Task: find the biaxial strain in the (0001) plane at which the mean nearest-neighbour distance of TaCo6W (P-6m2) reaches 2.4497 Å, within 0.0020 Å. Calculations with LDA in GPAW 26.7.0. Runs are available only at -0.75, 0, +0.75 and +1.5 %.

Start at 0 %. Result: 2.4372 Å.

Value so far is too low. Since stretching a crystal usually moves its atoms apart, the next setting is +1.5 %, which gives 2.4533 Å.

Bracketed by 0 % and +1.5 %. Run at +0.75 %, in between: 2.4493 Å.

That meets the tolerance. No further runs needed.